Among 9 crystals of space group P-6m2 that contain nitrogen, one with a bulk modulus of 378 GPa, within 4 GPa, is sought. Candidates are calculated one at a time with r2SCAN in the unnamed plane-wave code. The formation energy of each candidate, known from earlier calculations, is listed below.

\begin{tabular}{lr}
\hline
candidate & formation energy (eV/atom) \\
\hline
Zr2TiNbN4 & -1.688 \\
Nb2VCN2 & -0.922 \\
VW3N4 & -0.494 \\
TaNb2CN2 & -1.007 \\
ZrNb3N4 & -1.438 \\
Ta3VN4 & -1.299 \\
VW2N3 & -0.603 \\
Hf3MoN4 & -1.375 \\
NbW2CN2 & -0.656 \\
\hline
\end{tabular}

Since earlier results for crystals of space group P-6m2 that contain nitrogen mostly pair a higher formation energy with a higher bulk modulus, the search is steered accordingly.

1. The calculation for Ta3VN4, taken first, yields 351 GPa.
2. This result is too low, so a crystal with a higher formation energy is taken next: TaNb2CN2, with a formation energy of -1.007 eV/atom. It gives 318 GPa.
3. The rule of thumb fails for TaNb2CN2, whose result moved away from the target, so more than the formation energy is at work. The search goes on. Since the result is too low, VW3N4 is taken next, with its higher formation energy of -0.494 eV/atom. It gives 384 GPa.
4. Drawn through the last two results, a straight line meets the target at a formation energy of about -0.541 eV/atom. Nearest among those left is VW2N3, at -0.603 eV/atom. It yields 378 GPa.

This crystal is therefore the one sought, found after four runs.